## The shortest interatomic distance of NbRu (CsCl type) as a function of isotropic strain

For NbRu (CsCl type), we need the isotropic strain at which its shortest interatomic distance comes to 2.75 Å within 0.01 Å. We find it with PBEsol runs in the unnamed plane-wave code. The available settings are -2.59, 0, +0.49 and +1.2 %, and runs are limited to these.

Starting at 0 %, the calculation yields 2.72 Å.
So far the result is too low. Given that stretching the lattice lengthens the bonds, +1.2 % is the natural next step, and it gives 2.75 Å.
Since this falls within the tolerance, no further run is needed.